This search targets a mean nearest-neighbour distance of 2.7342 Å, within 0.0010 Å, for HfSnTeSe3 (Cm). The variable is the biaxial strain in the (100) plane, and PBE+D3(BJ) calculations in VASP supply each value. Runs are available at 0, +1, +2 and +3 % and at no other settings.

We begin at 0 % and obtain 2.7203 Å. The current result is too low, and stretching a crystal usually moves its atoms apart. The next run therefore uses +1 % and yields 2.7269 Å.

The two most recent runs define a straight line that meets the target at about +2.1 %. The run at +2 %, the nearest available setting, gives 2.7340 Å. This is within the tolerance of the target value, so the search ends.